A target transverse speed of sound among crystals that contain strontium

To find which of 12 crystals that contain strontium reaches a transverse speed of sound of 2.740 km/s within 0.070 km/s, the candidates are calculated one by one with MACE-MPA-0 in MACE.

Listed below is the mean atomic mass of each candidate, which is already known.

```
candidate           mean atomic mass (u)
NaSrGa6 (P4/mmm)                   66.12
BaSrHfNbO6 (Pmmm)                  59.23
SrSbNO2 (I4/mcm)                   51.08
Sr3SiO (Imma)                      61.39
Sr4Sb2O (I4/mmm)                   87.14
SrZrAl4Pd4 (P4mm)                  71.25
SrCaO2 (P-3m1)                     39.92
Sr4TeS3 (Pm-3m)                    71.78
BaSrTa2O6 (P4/mmm)                 68.28
SrCaZr2O6 (Cmmm)                   40.61
Ba2SrSn3O9 (P-3m1)                 57.49
BaSrCuTeO2 (P4mm)                  74.68
```

Within crystals that contain strontium, earlier results show that the transverse speed of sound is mostly lower where the mean atomic mass is higher. This tendency guides the selection. First, SrCaZr2O6 is calculated, giving a transverse speed of sound of 4.230 km/s. Since the value is too high, a crystal with a higher mean atomic mass is chosen next. This is BaSrTa2O6, with 68.28 u, and it gives 2.941 km/s. According to a linear estimate from the last two results, the target lies at a mean atomic mass of about 72.59 u. Among those left, Sr4TeS3 is nearest (71.78 u) and gives 2.709 km/s. Since the result is close enough to the target of 2.740 km/s, this is the crystal sought, found after three runs.